Task: find the pressure at which the mean nearest-neighbour distance of HfSe2 (CdI2 type) reaches 2.6456 Å, within 0.0010 Å. Calculations use r2SCAN+D3(BJ) in VASP 6.6.1. The calculations cover 0, 1, 2, 3 and 4 GPa. No other settings are available.

Run 1 at 2 GPa gives 2.6484 Å.

Current result: too high. From physics, pressure usually brings the atoms closer together. So the search moves to 3 GPa. Result: 2.6421 Å. No setting meets the tolerance. The target 2.6456 Å lies between the results for 2 GPa and 3 GPa, two neighbouring settings. Neither is close enough. The nearest is 2 GPa, with 2.6484 Å. A straight line between the two results reaches the target at about 2.4 GPa.